At what thickness of a film with (11-20) faces does Zn4Te2SeS (P3m1) have an electron affinity of 3.448 eV, within 0.020 eV? PBEsol runs in Quantum ESPRESSO 7.5 are used to find out. At 4.1, 6.1, 8.2 and 10.2 Å a run is possible, and at no other setting.

A first calculation at 4.1 Å returns 2.984 eV. Run one took an extreme setting and fell short. Settings on one side are all that is left. Trying 6.1 Å gives 3.434 eV. That meets the target: 6.1 Å, with 3.434 eV, after two runs.